For CdPb3Te2Se2 (R3m), the task is to tune the shear strain between [11-20] and [1-100] until the mean nearest-neighbour distance is 3.0062 Å, within 0.0020 Å. Each setting is calculated with PBEsol in VASP. We can run the calculation at 0, +0.75, +1.5 and +2.25 %, but not at settings between these values.

At +2.25 %, the starting point, the result is 2.9956 Å. The first run already used the setting at the end of the range, and its value came out too low. Only settings on one side remain, so the next run used +0.75 %, which gave 3.0156 Å. Taking a straight line through the last two runs, we expect the target near +1.45 %. The run at +1.5 %, the nearest setting available, gives 3.0056 Å. This result is inside the tolerance, so the search is complete.